Tuning the mean nearest-neighbour distance of ZnSnAs2 (I-42d) by pressure

We look for the pressure that brings the mean nearest-neighbour distance of ZnSnAs2 (I-42d) to 2.49 Å, to within 0.01 Å, with PBEsol calculations run in GPAW 26.7.0. Calculations are limited to the settings 0, 1.5, 3 and 6 GPa.

We start at 6 GPa and obtain 2.42 Å. The current result is too low. Because pressure usually brings the atoms closer together, the step goes to 3 GPa. It gives 2.45 Å. The linear estimate from the last two runs is about -1.0 GPa, so the next run is at 0 GPa, the closest available setting: 2.49 Å. The result is close enough to 2.49 Å, and the search ends here.